The aim is the biaxial strain in the (0001) plane giving Sr2NCl (R-3m) a minimum direct gap of 1.891 eV, within 0.006 eV, found by WC calculations in Elk. Before these calculations, the structures were relaxed with PBE. Results are available solely for -4.5, -3, -1.5 and 0 %.

Initially, at -1.5 %, the value is 1.855 eV.

As the value is too low and the trend unknown, a second run at -4.5 % yields 1.766 eV.

By a straight line through the two latest runs, the target lies at about -0.3 %, so 0 % is next, giving 1.888 eV.

With 1.888 eV at 0 %, the target of 1.891 eV is met in three runs.